The question is at which strain along a shortest lattice vector under uniaxial stress the mean nearest-neighbour distance of ZrS2 (single layer) reaches 2.5642 Å, within 0.0006 Å. It is answered by calculations with r2SCAN in VASP. At settings other than 0, +1, +2 and +4 %, no runs could be done.

Starting at 0 %, one obtains 2.5697 Å.

Since the search began at an end of the range and the result there is too high, only one side of the range is left to examine. The calculation at +2 % gives 2.5639 Å.

This lies within the tolerance, and the search ends after two runs.

By interpolation between the runs, the setting that gives exactly 2.5642 Å is about +1.90 %.